### Share of Sc replaced by In needed for a chosen lattice parameter a in ScN (rock salt)

The lattice parameter a of ScN (rock salt) should come to 4.520 Å, give or take 0.009 Å. We vary the share of Sc replaced by In and compute the lattice parameter a with PBEsol in VASP. We can only run the calculations at 0, 25, 50, 75 and 100 %.

The first run, at 0 %, gives 4.472 Å. The first run used an end setting and gave a value that was too low. Only settings on one side remain. The next is 25 %, which gives 4.524 Å. That is close enough to 4.520 Å. The search stops after two runs. An interpolation between runs puts exactly 4.520 Å at about 23.1 %.